The question addressed is at which biaxial strain in the (001) plane the in-plane stress of CrMoGe2S2 (P2/m) reaches −1.697 GPa, within 0.300 GPa. This is answered by PET-OMat-S calculations in UPET. For this question, results can be obtained at -3, -1.5, +1.5 and +3 % only.

A first run was made at −3 %, giving −4.267 GPa.

The value obtained so far is too low. Since more stretching needs more tensile stress, the next run is made with +1.5 %, which gives 1.428 GPa.

The linear estimate based on the last two runs is about −1.0 %. Since −1.5 % is the nearest available setting, it was chosen, giving −1.743 GPa.

This agrees with the target of −1.697 GPa within the tolerance. The search is therefore completed, after three runs.